### Matching a target formation energy within crystals of space group R3

A crystal is sought among 9 crystals of space group R3 whose formation energy lies within 0.100 eV/atom of -2.728 eV/atom. The candidates are calculated in turn with PBEsol, run in VASP. For each candidate, the table lists the volume per atom obtained in earlier calculations.

```
candidate   volume per atom (Å³)
TaNb5P6                    18.78
Pt4SbAs7                   18.44
Co4Si3Ge                   10.89
TiNi8Si6Ge                 11.63
Co3RuSi3Ge                 11.55
ScTiAl2O6                   9.64
Ga2InBiO6                  11.56
TiAg2WO6                   11.43
Ga2InAs3                   24.46
```

For crystals of space group R3, earlier results indicate that a larger volume per atom mostly goes with a higher formation energy. The search uses this relation.

For Ga2InAs3, chosen first, the result is -0.247 eV/atom.

The last value is too high. Choosing a smaller volume per atom leads to TiNi8Si6Ge, with a volume per atom of 11.63 Å³, which gives -0.504 eV/atom.

This is too high, so a crystal with a smaller volume per atom is taken next: Co4Si3Ge, with 10.89 Å³. It gives -0.611 eV/atom.

A candidate with a smaller volume per atom should bring the value down. The next one is ScTiAl2O6, whose volume per atom is 9.64 Å³, and it gives -3.137 eV/atom.

Taken together, the results so far and the rule that guided the search place the wanted crystal at a volume per atom between 9.64 Å³ and 10.89 Å³. None of the untried candidates falls in that range, so the search ends without a match. The closest result was that of ScTiAl2O6, at -3.137 eV/atom.